**Which of the crystals of space group P3m1 has the wanted minimum optical phonon frequency**

Among 8 crystals of space group P3m1, we look for a minimum optical phonon frequency of 145.9 cm⁻¹, within 7.0 cm⁻¹. Calculations with AM05 in VASP 6.6.1 test the candidates one after another.

Below is the volume per atom of each candidate, taken from earlier calculations.

```
candidate  volume per atom (Å³)
AlBN2                       8.2
ScAlN2                     12.3
CdHgSeS                    27.1
Al2PN                      14.9
SiGe3                      22.3
AlAgTe2                    26.3
GaAlAs2                    22.9
In2SbAs                    31.6
```

A rule from earlier results applies to crystals of space group P3m1. Those with a larger volume per atom mostly have a lower minimum optical phonon frequency. So the volume per atom guides the choice. Candidate one is AlBN2. Its calculated minimum optical phonon frequency is 302.1 cm⁻¹. Above target, so the search turns to a larger volume per atom. SiGe3 has 22.3 Å³ and gives 44.6 cm⁻¹. By a straight line through the last two points, the target needs a volume per atom near 16.8 Å³. Al2PN is closest, at 14.9 Å³, and gives 144.2 cm⁻¹. That is close enough to 145.9 cm⁻¹. The search ends after three runs.